For VSi2 (P6_422), the thickness of a film with (0001) faces giving a density of states near the Fermi level of 0.633 states/eV per atom within 0.008 states/eV per atom is located with PBEsol calculations in GPAW 26.7.0. Only 6.3, 8.4, 10.5 and 12.6 Å are supported as settings for new runs.

Starting at 10.5 Å, the result is 0.655 states/eV per atom. This is too high, and the direction is not yet known, so a second run is made at 8.4 Å. It gives 0.663 states/eV per atom.

The step was in the wrong direction. At 12.6 Å, on the opposite side, 0.632 states/eV per atom is obtained. This result lies within the tolerance of the target value, so no further runs were made.